**Finding a wanted Young's modulus among crystals that contain bromine**

We search 11 crystals that contain bromine for a Young's modulus of 22.74 GPa within 2.00 GPa, computing one candidate at a time with MACE-MPA-0+D3(BJ) in MACE. Previous calculations supply the mean nearest-neighbour distance of all candidates, listed below.

| candidate | mean nearest-neighbour distance (Å) |
|---|---|
| Hf4As2BrClO4 (P1) | 2.26 |
| BaBrClO6 (Cc) | 1.72 |
| Ti2BrN2Cl (Pmm2) | 2.17 |
| Cd2Bi2BrClO4 (Pm) | 2.28 |
| HfTiAs2Br2 (Pm) | 2.61 |
| InCuI2Br2 (P2/m) | 2.62 |
| Cs2Pb2BrCl5 (I4/mmm) | 3.09 |
| Cs2Sn2I3Br3 (Pmmm) | 3.20 |
| AgAsBr4 (C2/m) | 2.70 |
| Sb4AsTe4Br (Cm) | 2.92 |
| K2PtI3Br (Amm2) | 2.80 |

Earlier results for crystals that contain bromine show that a larger mean nearest-neighbour distance mostly goes with a lower Young's modulus. We use this to choose the next candidate.

Cd2Bi2BrClO4 comes first, with a Young's modulus of 52.32 GPa. The result lies above the target. You move to a larger mean nearest-neighbour distance and pick AgAsBr4 (2.70 Å), which yields 20.05 GPa. A linear estimate from the last two results points to a mean nearest-neighbour distance near 2.66 Å. The closest remaining candidate is InCuI2Br2 (2.62 Å), which yields 21.33 GPa. The value is close enough to 22.74 GPa, so this crystal is the answer.